# Screening crystals that contain bismuth for a target minimum direct gap

Target: a minimum direct gap of 0.528 eV, within 0.060 eV, among 14 crystals that contain bismuth. Candidates are calculated sequentially with HSE06 in VASP 6.6.1. The geometries used here were obtained from an earlier relaxation with r2SCAN+D3(BJ).

Below, the candidates are listed together with their mean atomic mass, which is known beforehand.

```
candidate   structure  mean atomic mass (u)
CuBiCl2O         Cmcm                    72
Bi2S3            Pnma                   103
BiSbSe3          C2/m                   114
Bi4Te3O3          R3m                   127
Bi6Te7Se2        C2/m                   154
BiSbTe3          C2/m                   143
CuBiSeCl2        Cmcm                    84
Bi3SbTe6           Pm                   151
Bi4Te3S3          R3m                   131
BiSbS3           C2/m                    85
Sc2BiSbTe6         Pm                   119
CuBiTeCl2        Cmcm                    94
Bi2Sb4Te9       P-3m1                   137
BiSbTe2Se        C2/m                   133
```

In earlier results for crystals that contain bismuth, crystals whose mean atomic mass is higher mostly have a minimum direct gap that is smaller. This trend steers the search. First, Bi4Te3S3 is calculated, giving 0.723 eV. As the value exceeds the target, a crystal with a higher mean atomic mass is chosen next. This is Bi2Sb4Te9, at 137 u, and the result is 0.474 eV. With this result inside the tolerance, the crystal sought has been found.